## Which biaxial strain in the (0001) plane gives SrMn2As2 (P-3m1) the wanted density of states near the Fermi level

This search looks for the biaxial strain in the (0001) plane that gives SrMn2As2 (P-3m1) a density of states near the Fermi level of 0.76 states/eV per atom, within 0.01 states/eV per atom. Each run is a calculation with PBEsol in VASP 6.6.1. Runs were possible at a fixed set of values, namely -2, -1, 0, +1 and +2 %.

A first run at +1 % returns 0.78 states/eV per atom.

So far the value is too high. To learn which way to move, we also run at 0 %. That gives 0.76 states/eV per atom. This result is close enough to the target of 0.76 states/eV per atom. The search is over after two runs.